Among 11 crystals of space group P3m1, one with a minimum direct gap of 0.96 eV, within 0.02 eV, is sought. Calculations with PBE in GPAW 26.7.0 are run one candidate at a time. All structures come from an earlier relaxation with rev-vdW-DF2. All candidates have a known mean atomic mass. The table gives these values.

```
candidate    mean atomic mass (u)
PbSnS2                         98
WMo3Te5Se3                    112
WMoTeSe3                      107
WMo3Te6Se2                    116
Zr3Hf2Se3S7                    73
Sn2SeS3                        69
Zr3Se5S                        78
W3MoTe3Se5                    119
W2TeSe3                       122
W4Te7Se                       142
B2CS                           16
```

We choose candidates using a trend in earlier results for crystals of space group P3m1. In these, the minimum direct gap is mostly smaller when the mean atomic mass is higher.

First, Sn2SeS3 is calculated. The result is 1.14 eV.

This is too high, so the next candidate has a higher mean atomic mass: Zr3Se5S, with 78 u. It gives 0.89 eV.

A straight line through the last two points suggests a mean atomic mass of about 75 u. The candidate left that comes nearest is Zr3Hf2Se3S7, with 73 u. It gives 0.97 eV.

This crystal meets the target. The search took three runs.